# Picking, from crystals that contain potassium, a crystal with a chosen formation energy

Using GPAW and r2SCAN, the formation energy of 13 crystals that contain potassium is calculated candidate by candidate until one reaches −1.1200 eV/atom within 0.0800 eV/atom.

Already available for each candidate is its mean atomic mass, as listed here.

```
candidate,structure,mean atomic mass (u)
KCu4Se3,P4/mmm,66.3
K2SnCl6,P4/mnc,45.5
K2WBrCl5,I4mm,57.7
RbK3Sn2I12,P1,109.1
K6NbPSe8,R3,61.9
RbKNiF6,F-43m,33.0
K2Te,antifluorite,68.6
K2WCl6,Fm-3m,52.7
CsKGeH6O6,R3,23.1
KLaTa2O6,Fm-3m,63.6
K2Zn6O7,P4_2/mnm,38.8
KSnP,P6_3mc,62.9
KSnBi,P6_3mc,122.3
```

Earlier results for crystals that contain potassium show that those with a higher mean atomic mass mostly have a higher formation energy. This guides the choice of the next candidate.

1. To start, we take KSnBi, which gives −0.3481 eV/atom.
2. To bring the result down, the search picks a crystal with a lower mean atomic mass: RbK3Sn2I12 (109.1 u). It gives −1.1710 eV/atom.

Since this crystal meets the target, the search is complete after two runs.